**Screening crystals that contain rubidium for a target entropy at 298 K**

The task was to identify which of 16 crystals that contain rubidium has an entropy at 298 K of 59.5 J/(K·mol of atoms) within 1.0 J/(K·mol of atoms). The entropy at 298 K was computed successively for individual candidates with PET-OMAD-S in UPET. The mean nearest-neighbour distance of each candidate, known from earlier calculations, is listed in the following table.

```
candidate      structure  mean nearest-neighbour distance (Å)
RbBr           rock salt                                3.422
RbLiSe            P4/nmm                                2.898
RbLaSe2             R-3m                                3.132
RbTlO2              R-3m                                2.455
RbBi2        cubic Laves                                3.558
RbScS2              R-3m                                2.754
CsRb3Pd2C4            Cm                                2.166
Rb6Te2Se            Immm                                3.512
Rb6TeSe2            Immm                                3.470
Rb2S        antifluorite                                3.323
RbAuTe          P6_3/mmc                                3.059
RbF            rock salt                                2.806
Rb2NaRhF6          Fm-3m                                2.214
CsRbPdC2            P3m1                                2.183
RbLuSe2             R-3m                                2.961
Rb4I3Br            Pm-3m                                3.598
```

The choice of candidates was guided by earlier results for crystals that contain rubidium, in which a larger mean nearest-neighbour distance mostly goes with a higher entropy at 298 K. The first candidate, RbTlO2, gives an entropy at 298 K of 31.7 J/(K·mol of atoms). To raise the result, we selected a crystal with a larger mean nearest-neighbour distance: Rb4I3Br, at 3.598 Å. Its calculation yields 59.3 J/(K·mol of atoms). As this value matches the target within the tolerance, the search ends with this crystal, after two runs in total.